# Progress on finding the biaxial strain in the (111) plane that gives AlN (zinc blende) the wanted strain normal to the plane

At what biaxial strain in the (111) plane does the strain normal to the plane of AlN (zinc blende) come to 0.7 %, within 0.1 %? To answer this, we ran calculations with PBE in Quantum ESPRESSO at a sequence of settings. The calculations could only be carried out at -2, -1, +1 and +2 %, so the answer has to be read from these settings.

We began at -1 % and obtained 0.4 %. The value obtained so far was too low, and since a crystal that is stretched in a plane usually gets thinner across it, the search moved to -2 %, which gave 0.7 %. Since this is within the tolerance, the search was complete.